The question is at which share of Zr replaced by Sn the density of Zr3HfO8 (C2/m) reaches 6.186 g/cm³, to within 0.050 g/cm³. Calculations with CP2K at the PBE level are used to answer it. Calculations are, however, available only at 0, 33.3, 66.7 and 100 %, so the answer must be drawn from these settings alone.

The first run, at 100 %, gives 7.155 g/cm³. 66.7 % is taken next, because the first run, made at the outermost setting, returned a value that was too high and so left only one direction open. The value at 66.7 % is 6.812 g/cm³. Taking the last two results to lie on a straight line gives an estimate of about 6 %, and the run is made at the nearest available setting, 0 %. It gives 6.171 g/cm³. As this is within the tolerance of the target, the search is complete, having required three runs in all.

A complete record of the runs, in the order made, is given in the table below.

| share replaced (%) | density (g/cm³) |
|---|---|
| 100 | 7.155 |
| 66.7 | 6.812 |
| 0 | 6.171 |